Among 12 films that contain mercury, we look for one with a band gap of 2.03 eV, within 0.08 eV. Each candidate is calculated in turn, using PBEsol in Quantum ESPRESSO.

Earlier calculations give the following values of mean nearest-neighbour distance for the candidates.

```json
[
  {"candidate": "CaHg(110)", "crystal structure": "CsCl type", "film": "7.9 Å", "mean nearest-neighbour distance (Å)": 3.168},
  {"candidate": "Hg5Te4Se(010)", "crystal structure": "Cm", "film": "4.6 Å", "mean nearest-neighbour distance (Å)": 2.690},
  {"candidate": "MgHgS2(110)", "crystal structure": "P4/mmm", "film": "10.7 Å", "mean nearest-neighbour distance (Å)": 2.612},
  {"candidate": "Cd3HgTe3Se(11-20)", "crystal structure": "R3m", "film": "6.8 Å", "mean nearest-neighbour distance (Å)": 2.715},
  {"candidate": "In2Hg(100)", "crystal structure": "I4/mmm", "film": "5.1 Å", "mean nearest-neighbour distance (Å)": 3.123},
  {"candidate": "Cd3HgTe4(010)", "crystal structure": "Cm", "film": "4.6 Å", "mean nearest-neighbour distance (Å)": 2.740},
  {"candidate": "CdHgS2(11-20)", "crystal structure": "P3m1", "film": "4.2 Å", "mean nearest-neighbour distance (Å)": 2.438},
  {"candidate": "Zn4HgS5(11-20)", "crystal structure": "R3m", "film": "3.8 Å", "mean nearest-neighbour distance (Å)": 2.264},
  {"candidate": "Li2Au3Hg3(111)", "crystal structure": "–", "film": "9 Å, Hg at the surface", "mean nearest-neighbour distance (Å)": 2.779},
  {"candidate": "ZnHgO2(11-20)", "crystal structure": "P3m1", "film": "8.3 Å", "mean nearest-neighbour distance (Å)": 1.945},
  {"candidate": "Cd2HgF6(100)", "crystal structure": "Immm", "film": "7.7 Å", "mean nearest-neighbour distance (Å)": 2.295},
  {"candidate": "Cd3Hg2Se5(100)", "crystal structure": "I-4m2", "film": "4.3 Å", "mean nearest-neighbour distance (Å)": 2.569}
]
```

Among films that contain mercury, a larger mean nearest-neighbour distance has mostly gone together with a smaller band gap in earlier results, and we use this to choose. The first candidate is CdHgS2(11-20), with a band gap of 1.85 eV. That is too low, so next we take a crystal with a smaller mean nearest-neighbour distance: Cd2HgF6(100), whose mean nearest-neighbour distance is 2.295 Å. It gives 2.04 eV. Since the result lies within the tolerance, this is the crystal sought and no further candidates need checking.